# Setting the lattice parameter c of SiC (P3m1) by adjusting the pressure

This section determines the pressure for which SiC (P3m1) attains a lattice parameter c of 12.5465 Å, to within 0.0070 Å, using PET-MAD-S 1.6 calculations in UPET. Runs can be carried out only at 0, 2.5, 5 and 7.5 GPa, so the answer has to be found among these settings.

The first calculation, at 0 GPa, gives 12.5983 Å. Pressure usually shortens the lattice parameters, as is known from physics. With the current value too high, this fixes the side on which the next setting lies, and 5 GPa was therefore run. Its result was 12.5005 Å. A linear estimate from the last two points puts the target at roughly 2.6 GPa. The next run is therefore made at 2.5 GPa, the nearest available setting, and gives 12.5482 Å. The value now agrees with the target of 12.5465 Å within the tolerance, and the search is complete after three runs.

The following table gathers the runs described above and gives them in the order in which they were done.

<table>
<tr><th>pressure (GPa)</th><th>c (Å)</th></tr>
<tr><td>0</td><td>12.5983</td></tr>
<tr><td>5</td><td>12.5005</td></tr>
<tr><td>2.5</td><td>12.5482</td></tr>
</table>